Search for the share of Se replaced by Te that brings the lattice parameter a of HfSeS (single layer) to 6.53 Å, within 0.01 Å, using MACE-MPA-0 calculations in MACE 0.3.16. We are restricted to 0, 33.3, 50, 83.3 and 100 %. Any other setting cannot be run.

At 83.3 % the result is 6.57 Å. Result above target, direction not yet known. A further run at 50 % gives 6.51 Å. Result: no setting found. 50 % and 83.3 % bracket the target of 6.53 Å but both miss it by more than the tolerance, and no setting lies between them. Best is 50 % (6.51 Å). Linear estimate for the target: about 61 %.